Goal of this workflow: a uniaxial stress of −2.216 GPa (within 0.300 GPa) for AlGa5N6 (P3m1), reached by adjusting the strain along [11-20] under uniaxial stress. Each run is a PBEsol calculation in VASP 6.6.1. Calculations are possible at -1, -0.5, +0.5 and +1 %, and at no other settings.

The first run, at −1 %, gives −2.960 GPa.

We know that more stretching needs more tensile stress. With the current value too low, the workflow steps to −0.5 % and obtains −1.443 GPa. Neither −1 % nor −0.5 % gives a result within the tolerance, although the target −2.216 GPa lies between them and no setting sits in between. We report −1 % as the closest, with −2.960 GPa. Drawing a straight line between the two results suggests the target would be reached near −0.75 %.